We want the biaxial strain in the (001) plane at which GeO2 (Pccn) has a volume per atom of 16.12 Å³. A deviation of up to 0.03 Å³ is acceptable. The calculations use r2SCAN in VASP 6.6.1. Runs are available only at 0, +1.5, +3 and +4.5 %.

The first run, at 0 %, gives 16.06 Å³. At this point the value is too low. A known fact helps here: stretching a crystal usually gives it more volume. It points the search toward +1.5 %. The value for +1.5 % is 16.20 Å³. No available setting meets the target of 16.12 Å³. The neighbours 0 % and +1.5 % bracket it. Both results miss by more than the tolerance. The nearer one is 0 %, at 16.06 Å³. Between the two, a straight line crosses the target near +0.6 %.